We search 13 crystals of three elements for a density of 9.684 g/cm³, within 0.200 g/cm³. Each candidate needs its own calculation. These use PBEsol in GPAW.

The mean atomic mass is already known for each candidate. The table lists it.

| candidate | structure | mean atomic mass (u) |
|---|---|---|
| Zn3BeTe4 | P-43m | 89.44 |
| Ta3W2C5 | C2/m | 97.06 |
| Si2GeN4 | I-42d | 26.40 |
| HfTi3O8 | P-4m2 | 37.51 |
| Co3IrSi4 | R3 | 60.17 |
| VCr2O6 | P4_2/mnm | 27.88 |
| Nb2AsP | Imm2 | 72.93 |
| ZrMoN2 | P4/mmm | 53.80 |
| Ge2N2O | Imm2 | 37.85 |
| Cu5Au3Sn8 | P-3m1 | 116.14 |
| BaZnF4 | R-3m | 46.45 |
| Ga4BiAs3 | Pmm2 | 89.08 |
| CaZnO2 | P-4m2 | 34.36 |

We know something about crystals of three elements from earlier results. Their mean atomic mass and density mostly rise together. So a candidate with a higher mean atomic mass likely has a higher density. We begin with CaZnO2, which gives 4.414 g/cm³. The last result is too low. We therefore try Zn3BeTe4, whose mean atomic mass of 89.44 u is higher. This gives 5.658 g/cm³. The result is below the target. The next candidate should have a higher mean atomic mass. We take Cu5Au3Sn8, whose mean atomic mass is 116.14 u. It gives 9.736 g/cm³. The tolerance is met. We have found the crystal we were looking for.